Exercise: at which biaxial strain in the (001) plane does the in-plane stress of GaIn2As2P (Cm) reach -0.95 GPa, within 0.20 GPa? We answer this with SevenNet-l3i5 calculations in SevenNet. Consider only -2, -1, +1 and +2 %, since runs at any other setting are not possible here.

At +2 %, the calculation yields 1.91 GPa. The current result is too high. It is known that more stretching needs more tensile stress. The search therefore moves to -1 %, which gives -1.00 GPa. This meets the target of -0.95 GPa within the tolerance. The search ends after two runs.